The task is to determine the strain along [001] under uniaxial stress at which the transverse strain of CaSn (Cmcm) reaches −0.531 %, within 0.050 %. This is addressed by calculations with WC in SIESTA 5.4.2. Calculations are available only at the following settings: -2, -1, +1 and +2 %.

At −2 %, the initial run gives 0.517 %. With the result too high, the next setting is chosen on the side indicated by physics: a crystal that is stretched in one direction usually shrinks across it. The run at −1 % returns 0.262 %. A straight line through the last two runs reaches the target at about +2.1 %. The nearest available setting is +2 %, which gives −0.502 %. This satisfies the tolerance, and the search is concluded.